# Matching a wanted minimum direct gap within a set of crystals of three elements

This brief records a search among 11 crystals of three elements for a minimum direct gap of 3.74 eV (tolerance 0.10 eV). Each candidate is calculated in turn with VASP 6.6.1 at the mTASK level. All calculations start from geometries previously relaxed with r2SCAN.

The candidates and their mean atomic mass, which is already known, are given below.

```
candidate  structure  mean atomic mass (u)
SrBi2S6        P-31m                  77.5
Zn3CdS4        P-43m                  54.6
MgSO4           Cmcm                  20.1
MoPbO4        I4_1/a                  61.2
CaMoO4        I4_1/a                  33.3
SrMoO4        I4_1/a                  41.3
BaMoO4        I4_1/a                  49.5
TiSi3O8         C2/m                  21.7
Ga7As6P          R3m                  69.2
Al2In3P5         R3m                  55.3
IrSbSe         P2_13                 131.0
```

For crystals of three elements, previous results indicate that the minimum direct gap is mostly smaller where the mean atomic mass is higher. The choice of candidates is guided accordingly.

CaMoO4 is calculated first. Its minimum direct gap is 4.52 eV. The last value being too high, SrMoO4 follows, with a higher mean atomic mass of 41.3 u. It returns 4.91 eV. The result for SrMoO4 moved away from the target, contrary to the rule of thumb, so mean atomic mass is not all that matters. The search continues. Being too high, the last result points to a higher mean atomic mass. Zn3CdS4, with 54.6 u, is calculated next and gives 3.67 eV. With this result inside the tolerance, the crystal is identified and the search stops.